### A crystal with the target formation energy among crystals that contain cadmium

Among 12 crystals that contain cadmium, I searched for one whose formation energy equals −0.948 eV/atom to within 0.080 eV/atom, using WC calculations in GPAW, one candidate at a time. Each candidate's mean nearest-neighbour distance was already available from earlier calculations. I list them here.

```json
[
  {"candidate": "Rb2CdHgF6", "structure": "Fm-3m", "mean nearest-neighbour distance (Å)": 2.400},
  {"candidate": "MgZnCdS3", "structure": "P3m1", "mean nearest-neighbour distance (Å)": 2.393},
  {"candidate": "ZnCdSe2", "structure": "P-4m2", "mean nearest-neighbour distance (Å)": 2.497},
  {"candidate": "Cd2BiCl", "structure": "R3m", "mean nearest-neighbour distance (Å)": 2.787},
  {"candidate": "GaInCdSe4", "structure": "P222", "mean nearest-neighbour distance (Å)": 2.493},
  {"candidate": "ZnAl4CdO8", "structure": "F-43m", "mean nearest-neighbour distance (Å)": 1.943},
  {"candidate": "LiCdSb", "structure": "P6_3mc", "mean nearest-neighbour distance (Å)": 2.880},
  {"candidate": "ZnCdSeS", "structure": "P3m1", "mean nearest-neighbour distance (Å)": 2.400},
  {"candidate": "Cd2TeS", "structure": "Pmn2_1", "mean nearest-neighbour distance (Å)": 2.590},
  {"candidate": "MgZnCdSe3", "structure": "P3m1", "mean nearest-neighbour distance (Å)": 2.513},
  {"candidate": "CsCd4AsN2", "structure": "P4/mmm", "mean nearest-neighbour distance (Å)": 2.539},
  {"candidate": "MgZnCdTe3", "structure": "P3m1", "mean nearest-neighbour distance (Å)": 2.705}
]
```

For crystals that contain cadmium, earlier calculations show that the formation energy mostly rises with the mean nearest-neighbour distance: a larger mean nearest-neighbour distance usually comes with a higher formation energy. This guided my choice.

1. For the first candidate, MgZnCdSe3, the calculation gives −0.802 eV/atom.
2. To bring the result down, I turned to GaInCdSe4, which has a smaller mean nearest-neighbour distance of 2.493 Å. Its result is −0.554 eV/atom.
3. This does not follow the rule of thumb: GaInCdSe4 lies further from the target. The mean nearest-neighbour distance alone therefore does not decide the result, and I continued. To bring the result down, I turned to MgZnCdS3, which has a smaller mean nearest-neighbour distance of 2.393 Å. Its result is −0.945 eV/atom.

This crystal is therefore the one I was looking for.